Calculations with HSE06 in VASP are made, one candidate after another, to find which of 11 films that contain chlorine reaches an electron affinity of 0.987 eV within 0.100 eV. All structures used here were first relaxed with PBE. Listed below is the band gap of each candidate, as found in earlier calculations.

| candidate | crystal structure | film | band gap (eV) |
|---|---|---|---|
| K4NaCl5(100) | C2/m | 19.1 Å | 4.7 |
| CuCl(11-20) | wurtzite | 7.7 Å | 3.1 |
| Na3I2Cl(11-20) | P-3m1 | 8.8 Å | 4.4 |
| KCdCl3(010) | Pnma | 4.1 Å | 5.6 |
| LiCl(001) | rock salt | 12.9 Å | 7.0 |
| Sr3H4Cl2(111) | – | 10 Å, Cl at the surface | 3.1 |
| CdSbS2Cl(001) | Pnma | 19.2 Å | 1.6 |
| Li4BrCl3(11-20) | R-3m | 9.3 Å | 5.7 |
| CsRbICl(11-20) | R3m | 5.1 Å | 4.7 |
| Li4AgCl5(100) | I4/mmm | 5.6 Å | 2.8 |
| K6BrCl5(110) | P2/m | 11.8 Å | 4.5 |

The choice follows a trend seen in earlier results for films that contain chlorine, in which a larger band gap mostly goes with a smaller electron affinity. Starting with CdSbS2Cl(001), one obtains an electron affinity of 4.308 eV. The value lies above the target. The search therefore turns to Li4BrCl3(11-20), whose band gap of 5.7 eV is larger, and obtains 1.515 eV. A straight line through the preceding two results points to a band gap of about 6.5 eV. The candidate nearest this value is LiCl(001) (7.0 eV), for which 1.013 eV is obtained. Since this result is within the tolerance, the crystal in question is the one looked for.